# Tuning the mean nearest-neighbour distance of AlGaInN3 (P3m1) by biaxial strain in the (0001) plane

We want the biaxial strain in the (0001) plane at which AlGaInN3 (P3m1) has a mean nearest-neighbour distance of 1.9769 Å, with a tolerance of 0.0005 Å. Each run is a PET-OMat-S calculation in UPET 0.3.1. For this question, the set of allowed settings is fixed: 0, +0.75, +1.5 and +2.25 %.

Run 1 is at +1.5 % and gives 1.9835 Å. The next run uses 0 % and gives 1.9770 Å. This choice follows from two facts: the value so far is too high, and stretching a crystal usually moves its atoms apart. The value is close enough to the target of 1.9769 Å, so no further run is needed.